Target: a minimum direct gap of 1.163 eV (tolerance 0.004 eV) for WMoSe4 (Pmma), to be reached by adjusting the biaxial strain in the (100) plane. Method PBE+D3(BJ), code GPAW. The available settings are 0, +1, +2 and +3 %, and runs at any other setting are not possible.

Run 1, at 0 %: 1.057 eV. Because the first run sat at the edge of the range and its value was too low, the search can only move in one direction. +1 % is next and yields 1.117 eV. The last two results, joined by a straight line, reach the target at about +1.8 %. At +2 %, the nearest available setting, the result is 1.165 eV. This is within the tolerance, and the search ends after three runs.